The aim is to find the pressure at which Ti2Si3C5 (P3m1) has a lattice parameter a of 3.167 Å, within 0.002 Å. The lattice parameter a is calculated with PBE in GPAW. Calculations are available only at 0, 2, 4 and 8 GPa.

We start at 0 GPa, which gives 3.187 Å. Given that pressure usually shortens the lattice parameters and that the present value is too high, the next run uses 2 GPa. Its result is 3.176 Å. The last two runs, joined by a straight line, point to about 3.6 GPa. At 4 GPa, the nearest available setting, the result is 3.166 Å. With this result inside the tolerance, the search is complete after three runs.